## Locating a given longitudinal speed of sound among crystals that contain niobium

Calculations with PBEsol in the unnamed code are used to find, among 16 crystals that contain niobium, one whose longitudinal speed of sound equals 5.879 km/s within 0.100 km/s. One candidate is calculated at a time. For reference, the volumes per atom of the candidates, taken from earlier calculations, are as follows.

| candidate | volume per atom (Å³) |
|---|---|
| Ti7NbC4 (R3m) | 13.12 |
| NbNi4P2 (P4_2/mnm) | 11.45 |
| Nb5VNi2 (P-4m2) | 15.34 |
| Ba2TiNbO6 (P4/mmm) | 13.04 |
| NbAg4 (I4/m) | 16.74 |
| Zr2HfNbN4 (P-6m2) | 11.32 |
| HfNbMo2N4 (P3m1) | 10.36 |
| NbAl2W5 (P-4m2) | 15.44 |
| ZrNb2CN2 (I4/mmm) | 11.17 |
| TiTaNb2N4 (P4mm) | 10.23 |
| YNbO4 (P2/c) | 12.02 |
| Li2NbVO6 (P4/m) | 10.33 |
| NbWMo2 (P4/mmm) | 15.87 |
| Sc2TaNbRu4 (P4/nmm) | 15.54 |
| Nb5Cr4W (P4/mmm) | 14.82 |
| Nb4W5 (P-3m1) | 16.39 |

The choice of candidate is guided by earlier results for crystals that contain niobium: where the volume per atom is larger, the longitudinal speed of sound is mostly lower.

1. Ba2TiNbO6 is taken first. Its longitudinal speed of sound comes out as 7.104 km/s.
2. As the result exceeds the target, the next candidate should have a larger volume per atom. Sc2TaNbRu4, with 15.54 Å³, yields 5.911 km/s.

As the result falls within the tolerance, this crystal is the one the search was for.